# Selecting one of the crystals that contain lithium by longitudinal speed of sound

Among 12 crystals that contain lithium, one is sought whose longitudinal speed of sound equals 5.059 km/s to within 0.200 km/s. Calculations with PBEsol in SIESTA 5.4.2 are made for a single candidate at a time. The mean atomic mass is already known for every candidate and is listed below.

```
candidate       structure  mean atomic mass (u)
Li3PO4              I-42m                 14.47
Li2Mg2BiAs          P-4m2                 57.73
CaLiMg2            P4/mmm                 23.91
SrLiN            P4_2/mmc                 36.19
LiZnSb       half-Heusler                 64.69
Li4IN                R-3m                 28.11
NaLi3H4              Pmmm                  5.98
Li4Mg4BiAs3         P-43m                 46.56
LiYO2            I4_1/amd                 31.96
LiAu3          Cu3Au type                149.46
CaLiBi       half-Heusler                 85.33
LiPb            CsCl type                107.07
```

Among crystals that contain lithium, a higher mean atomic mass has mostly gone with a lower longitudinal speed of sound in earlier results. This trend is used to choose which candidate to try.

Starting with LiZnSb gives a longitudinal speed of sound of 4.374 km/s.

The value falls short of the target, so the next candidate should have a lower mean atomic mass. Li2Mg2BiAs, at 57.73 u, gives 4.320 km/s.

Contrary to expectation, Li2Mg2BiAs takes the value further from the target, which shows that the mean atomic mass does not determine everything. The search goes on. With the value below the target, a candidate with a lower mean atomic mass is needed, and SrLiN (36.19 u) gives 5.443 km/s.

A straight line through the two most recent results gives an estimated mean atomic mass of 43.56 u for the target. Li4Mg4BiAs3, whose mean atomic mass of 46.56 u is the nearest available, gives 4.944 km/s.

This meets the target of 5.059 km/s to within tolerance, and the search among the crystals ends.